Using Quantum ESPRESSO with PBEsol, we search for the strain along [001] under uniaxial stress at which the mean nearest-neighbour distance of GaSb (zinc blende) equals 2.657 Å within 0.001 Å. Calculations are possible at 0, +1, +2 and +3 %, but not at any setting in between.

The first calculation is made at 0 % and gives 2.645 Å.

The value so far is too low. Since stretching a crystal usually moves its atoms apart, the next setting should be +1 %, which gives 2.649 Å.

A linear estimate from the last two runs puts the target at about +3.0 %. The nearest setting we can use is +3 %, giving 2.656 Å.

This is within the tolerance, so the search stops here.

The runs discussed so far are summarised below, in the order in which they were performed.

<table>
<tr><th>strain (%)</th><th>mean nearest-neighbour distance (Å)</th></tr>
<tr><td>0</td><td>2.645</td></tr>
<tr><td>1</td><td>2.649</td></tr>
<tr><td>3</td><td>2.656</td></tr>
</table>